Calculations with WC in SIESTA were used to find the biaxial strain in the (001) plane that brought the maximum zone-centre phonon frequency without LO shift of Cd2Rh (P4/mmm) to 239.81 cm⁻¹, within 1.00 cm⁻¹. Runs were possible only at -0.8, 0, +0.8 and +1.6 %.

Run 1 was made at 0 % and gave 235.02 cm⁻¹. Too low. With only one point the direction was not known, so a second run followed at −0.8 %, giving 240.27 cm⁻¹. This result was close enough to the target of 239.81 cm⁻¹, within the tolerance, and the search was finished.